Calculations with PET-OMAD-S in UPET were used to find at which biaxial strain in its plane the maximum zone-centre phonon frequency without LO shift of ZrSnTeSe3 (single layer) came to 231.12 cm⁻¹, within 1.00 cm⁻¹. The available settings were limited to -1.5, 0, +1.5 and +3 %, and no runs were made at other values.

At 0 %, the starting point, the result was 248.01 cm⁻¹. With the result too high and no direction yet known, the next run was placed at +3 %. It gave 231.52 cm⁻¹. With this value inside the tolerance, the search was complete after two runs.